We sought the biaxial strain in the (0001) plane at which the strain normal to the plane of AlInO3 (P6_3/mmc) reaches 1.228 %, within 0.100 %, using LAK calculations in VASP. Runs are available at -1.5, -0.75, +0.75 and +1.5 % and at no other settings.

A calculation at +0.75 % gives a value of -0.666 %. Given that a crystal that is stretched in a plane usually gets thinner across it, and that the value found so far is too low, the search continues at -1.5 %. The result there is 1.279 %. This meets the target within the tolerance, and the search is therefore complete.